Selecting a crystal by formation energy from crystals of space group Cm

This search looks for a crystal with a formation energy of −1.52 eV/atom, within 0.09 eV/atom, among 14 crystals of space group Cm. Each candidate in turn gets a PBEsol calculation in VASP.

The following table gives the mean atomic mass of the candidates, known before the search.

| candidate | mean atomic mass (u) |
|---|---|
| MgCd2CoO4 | 46.51 |
| Al2Ga2GeO8 | 30.31 |
| Mg3ZnSe4 | 56.77 |
| MgHfAl4N6 | 32.90 |
| MgZn4HgO6 | 48.53 |
| Al3InCd2O8 | 39.18 |
| Mn5SeS4 | 48.19 |
| LaY3Si6N8O6 | 32.59 |
| In4Ni5Sn | 87.15 |
| Ta2V3CN4 | 58.28 |
| Al5Cu4Au | 58.61 |
| TaCo3Cu2 | 80.81 |
| AlGa3Bi2SbP | 100.86 |
| Zn2GeO3 | 41.90 |

For crystals of space group Cm, earlier results indicate that the mean atomic mass and the formation energy mostly rise together. The search therefore picks candidates by their mean atomic mass.

1. We start with In4Ni5Sn, which gives −0.06 eV/atom.
2. This is too high, so the next candidate has a lower mean atomic mass: MgZn4HgO6, at 48.53 u. It gives −1.45 eV/atom.

This crystal matches the target of −1.52 eV/atom, so no further candidate is needed.